### Finding the biaxial strain in the (001) plane at which Rb2GeSe3 (C2/m) reaches a chosen effective electron mass

For Rb2GeSe3 (C2/m), the question is what biaxial strain in the (001) plane gives an effective electron mass of 0.83 mₑ, within 0.01 mₑ. Runs at different settings were calculated in SIESTA with LDA. Before these calculations, the crystal structures were relaxed with PBEsol, which is another method. No settings other than -1.5, 0, +1.5 and +3 % can be used in the calculations.

The first run, at 0 %, gives 0.86 mₑ.

The value is above the target. Since a single run does not show the direction, a second run at +1.5 % is needed, and it gives 0.88 mₑ.

From the last two runs, a straight line would reach the target near -2.2 %. Since the nearest available setting is -1.5 %, the next run uses it and gives 0.83 mₑ.

This result is close enough to the target of 0.83 mₑ, and the search stops after three runs.